The target is a band gap of 0.12 eV ± 0.02 eV for CsSnI3 (cubic perovskite). The required biaxial strain in the plane normal to [001] is found from PBE runs in the unnamed code. Calculations are available only at -3, -2.4, -1.8, -1.2, -0.6 and 0 %.

A first calculation at 0 % yields 0.45 eV. The first run, at an extreme setting, gave a value too high, so only settings on one side remain. -1.2 % is next and gives 0.29 eV. The last two results, joined by a straight line, meet the target near -2.47 %. At -2.4 %, the closest available setting, the value is 0.12 eV. With this result within tolerance, the search for 0.12 eV ends.